We want the biaxial strain in the (001) plane at which ZrN (rock salt) has an in-plane stress of 15.076 GPa, give or take 2.000 GPa. To find it we run r2SCAN calculations with the unnamed code. We're limited here, because the only settings available for a run are -3, -1.5, +1.5 and +3 %.

First we try −1.5 %. That gives −10.160 GPa. What we have so far is too low. Physics helps here: more stretching needs more tensile stress. Following that, the next setting is +1.5 %, and it gives 8.525 GPa.

Following a straight line through the last two results lands us near +2.6 %. Running at the closest setting, +3 %, we get 15.349 GPa. So we have hit the target of 15.076 GPa within the tolerance, and it took three runs in total.